## Finding the biaxial strain in the (0001) plane that gives Si3SnO8 (P3) a target mean nearest-neighbour distance

The study seeks the biaxial strain in the (0001) plane at which Si3SnO8 (P3) has a mean nearest-neighbour distance of 1.635 Å, within 0.001 Å. We run rigid-ion Morse in LAMMPS to find it. Runs are available at -3, -1.5, 0, +1.5 and +3 % and at no other setting.

The search begins at 0 %, which gives 1.631 Å. The value so far is too low. Since stretching a crystal usually moves its atoms apart, the search moves to +3 %, which gives 1.639 Å. A straight line through the two latest points meets the target near +1.5 %. At +1.5 %, the closest available setting, we obtain 1.635 Å. With this the search reaches 1.635 Å within the tolerance and stops.

The next table gives each run from the description above in its original order.

| strain (%) | mean nearest-neighbour distance (Å) |
|---|---|
| 0 | 1.631 |
| 3 | 1.639 |
| 1.5 | 1.635 |